The aim is to find, among 17 crystals that contain tin, a crystal whose effective hole mass is 1.596 mₑ to within 0.070 mₑ. Each candidate is calculated in turn with r2SCAN using the unnamed code.

For each candidate, the band gap is known from previous calculations and is shown below.

| candidate | structure | band gap (eV) |
|---|---|---|
| CaHf2SnO6 | Amm2 | 3.698 |
| HfCd2SnO6 | C2/m | 2.448 |
| SnO2 | rutile | 1.768 |
| ZrHfSn2O6 | R3m | 3.188 |
| ZnSnO3 | R32 | 1.874 |
| Si9GeSn2 | Fmm2 | 0.369 |
| Sn2Pb2N3F3 | Pmmm | 0.363 |
| WSnO5 | Pmc2_1 | 1.789 |
| CdSn2O3 | C2/m | 1.408 |
| Si3SnSe7S | P1 | 2.272 |
| ZrSnO3 | P4mm | 1.629 |
| Ba2ZrSnO6 | P4/mmm | 3.014 |
| Si4GeSn | P3m1 | 0.341 |
| SiSn3Se7S | P1 | 1.979 |
| CdSnAsP | I2_12_12_1 | 0.357 |
| TiSnPb2O6 | Pmm2 | 2.715 |
| Hf3SnPb2O9 | P-3m1 | 2.596 |

In earlier results for crystals that contain tin, those with a larger band gap have mostly had a larger effective hole mass as well, and this guides the choice here.

1. The first candidate is Si9GeSn2, and its effective hole mass comes out at 0.237 mₑ.
2. As the result lies below the target, the search continues with ZrSnO3, where the band gap is larger at 1.629 eV, and obtains 0.546 mₑ.
3. That is too low, so the next candidate should have a band gap that is larger: Hf3SnPb2O9, with 2.596 eV. It gives 0.518 mₑ.
4. This is a step away from the target for Hf3SnPb2O9, which the rule of thumb did not predict, so the band gap is not the whole story. The search continues with the remaining candidates. Being too low, this calls for a candidate with a band gap that is larger. ZrHfSn2O6, at 3.188 eV, gives 0.965 mₑ.
5. The result is too low, so a crystal whose band gap is larger comes next. That is CaHf2SnO6 (3.698 eV), which gives 1.642 mₑ.

This is the crystal we were looking for, so the search stops here.